AlAgO2 (P6_3/mmc): vary biaxial strain in the (0001) plane until the density is 6.023 g/cm³ (tolerance 0.008 g/cm³). Calculated with CHGNet 0.3.0 using the chgnet package. Runs are available only at 0, +0.5, +1 and +1.5 %.

At 0 %: 6.072 g/cm³.
Value so far is too high. Since stretching a crystal usually lowers its density, the next setting is +1 %, which gives 5.971 g/cm³.
From a linear fit to the last two runs, target near +0.49 %. Closest setting +0.5 % gives 6.021 g/cm³.
This is within the tolerance around the target of 6.023 g/cm³, so the search ends here after three runs.